The question is which of 8 crystals of four elements has a formation energy of -0.623 eV/atom, within 0.060 eV/atom. The formation energy is calculated for one candidate at a time with N12 in VASP. For each candidate, the mean atomic mass is known beforehand. These values are listed here.

```
candidate	structure	mean atomic mass (u)
AlGaInN3	P3m1	42
NiCuPdSn	Pmmm	87
Zr2NbSiC4	P3m1	44
Co3PdSi3Ge	R3	55
TiZn2GeO6	R3	35
Sr2ZnBiP	P2_1/m	96
TiZn2SnO6	R3	39
TiZn2PbO6	R3	48
```

The candidates were chosen with the help of a trend seen in earlier results for crystals of four elements: where the mean atomic mass is higher, the formation energy is mostly higher as well.

TiZn2SnO6 is calculated first, and its formation energy comes out as -1.949 eV/atom. Since the value is too low, a higher mean atomic mass is looked for. NiCuPdSn (87 u) is chosen and gives -0.351 eV/atom. Since the value is too high, a lower mean atomic mass is looked for. Co3PdSi3Ge (55 u) is chosen and gives -0.662 eV/atom. Co3PdSi3Ge meets the target with -0.662 eV/atom, after three runs.